### ZrTi3O8 (P-4m2): control of the change in volume per atom by variation of the pressure

The pressure at which the change in volume per atom of ZrTi3O8 (P-4m2) reaches −6.3 %, within 0.3 %, is determined from calculations with SevenNet-0 in SevenNet. Runs are possible at 4, 8, 12 and 16 GPa only, and no other settings were considered.

The first calculation, at 16 GPa, gives −8.0 %.

With the first run placed at the extreme setting and its value too low, all remaining candidates lay on one side. Of these, 8 GPa was calculated next and yielded −4.3 %.

A straight line through the last two results reaches the target at about 12.3 GPa. The nearest available setting, 12 GPa, gives −6.2 %.

This result meets the target within the tolerance. The search was accordingly concluded, three runs having been made in all.

The calculations discussed in this section are collected below, listed in the order in which they were made.

\begin{tabular}{lr}
\hline
pressure (GPa) & change in volume (\%) \\
\hline
16 & -8.0 \\
8 & -4.3 \\
12 & -6.2 \\
\hline
\end{tabular}